This section searches 10 films with (100) faces for one with a work function of 4.910 eV, within 0.040 eV, calculating one candidate at a time with PBEsol in GPAW.

Known values of mean nearest-neighbour distance, from earlier calculations, are collected in the table below for all candidates.

| candidate | crystal structure | film | mean nearest-neighbour distance (Å) |
|---|---|---|---|
| W2MoSi4Ge2(100) | Fmm2 | 6.9 Å | 2.5444 |
| CuSe2(100) | Pnnm | 12.4 Å | 2.3863 |
| TiVSi2(100) | Immm | 3.4 Å | 2.5006 |
| TiGe2(100) | Fddd | 5.0 Å | 2.5124 |
| CoAg2Sn(100) | P4/nmm | 6.1 Å | 2.6019 |
| Fe3Co2Ni(100) | Cmmm | 7.6 Å | 2.4019 |
| Ta2NbW3(100) | – | 10 Å, Nb at the surface | 2.6941 |
| In5Bi3P2(100) | – | 12 Å, P at the surface | 2.7996 |
| TiNbCu2(100) | P2/m | 9.6 Å | 2.6097 |
| Ta2AsP(100) | Imm2 | 5.0 Å | 2.4774 |

In earlier results for films with (100) faces, those with a larger mean nearest-neighbour distance were mostly the ones with a smaller work function. This is used to pick the next candidate.

Starting with Ta2NbW3(100), the calculation gives 3.999 eV. Too low. Moving to a smaller mean nearest-neighbour distance, the next choice is Fe3Co2Ni(100) (2.4019 Å), which yields 4.892 eV. Since the result falls within the tolerance of the target, this crystal is the answer and the search ends.